## Finding the biaxial strain in its plane at which GeSb2Te2Se2 (single layer) reaches a target film height

The question is at which biaxial strain in its plane the film height of GeSb2Te2Se2 (single layer) reaches 10.90 Å, within 0.02 Å. We answer it with PET-OMAD-S calculations in UPET. Only -1.5, -0.75, 0, +0.75 and +1.5 % are possible settings for a run here.

We start at 0 % and get 10.70 Å. That is too low. One run does not tell us which way to go, so we try +0.75 % next and get 10.59 Å. Fit a straight line to the last two results and the target lands at roughly −1.36 %. At −1.5 %, the nearest setting, we get 10.90 Å. That lands within the tolerance around the target 10.90 Å, and we stop.